## In4AsP3 (P-43m): setting the volume per atom with the share of P replaced by Sb

The question here is at which share of P replaced by Sb the volume per atom of In4AsP3 (P-43m) reaches 32.8 Å³, within 0.3 Å³. We answer it with PET-OMAD-S calculations in UPET. The available settings are limited to 0, 33.3, 66.7 and 100 %.

At 0 %, the first calculation yields 26.1 Å³.

The value from the first run, made at one end of the range of settings, is too low. The remaining candidates all lie on one side of it. Taking 66.7 % next, we get 30.5 Å³.

The step was in the right direction, so we keep going and run at 100 %. The result is 32.9 Å³.

The result falls within the tolerance, so the search is finished after three runs.

To close this part, the table below shows each of the runs in turn, in the order they were made.

```
share replaced (%)	volume per atom (Å³)
0	26.1
66.7	30.5
100	32.9
```